### Matching a prescribed transverse speed of sound within crystals of space group Cm

This section identifies which of 12 crystals of space group Cm has a transverse speed of sound of 1.69 km/s, within 0.07 km/s. The transverse speed of sound is calculated for one candidate at a time with SevenNet-l3i5 in SevenNet. Earlier calculations give the mean nearest-neighbour distance of each candidate, as listed in the following table.

```json
[
  {"candidate": "Y4AlGaN6", "mean nearest-neighbour distance (Å)": 2.077},
  {"candidate": "AlGa2InS6", "mean nearest-neighbour distance (Å)": 2.322},
  {"candidate": "Ga2Pt3Sn2", "mean nearest-neighbour distance (Å)": 2.627},
  {"candidate": "Al2In4As5P", "mean nearest-neighbour distance (Å)": 2.558},
  {"candidate": "Sc4AlGa3In2N10", "mean nearest-neighbour distance (Å)": 2.192},
  {"candidate": "La4SeS3O4", "mean nearest-neighbour distance (Å)": 2.328},
  {"candidate": "Hf7TiC5", "mean nearest-neighbour distance (Å)": 2.220},
  {"candidate": "NaLiY2S4", "mean nearest-neighbour distance (Å)": 2.686},
  {"candidate": "Cd4TeSeS2", "mean nearest-neighbour distance (Å)": 2.628},
  {"candidate": "ZrHf6TiN8", "mean nearest-neighbour distance (Å)": 2.249},
  {"candidate": "MgZn6CdO8", "mean nearest-neighbour distance (Å)": 2.011},
  {"candidate": "NaLiY2Te4", "mean nearest-neighbour distance (Å)": 3.011}
]
```

The choice of candidates rests on a trend seen in earlier results for crystals of space group Cm, where a larger mean nearest-neighbour distance mostly comes with a lower transverse speed of sound.

Hf7TiC5 is taken first and gives 2.70 km/s.

The value lies above the target. The search therefore moves to Cd4TeSeS2, with a larger mean nearest-neighbour distance of 2.628 Å, and obtains 1.64 km/s.

The result matches the target of 1.69 km/s within the tolerance, so this is the crystal that was looked for.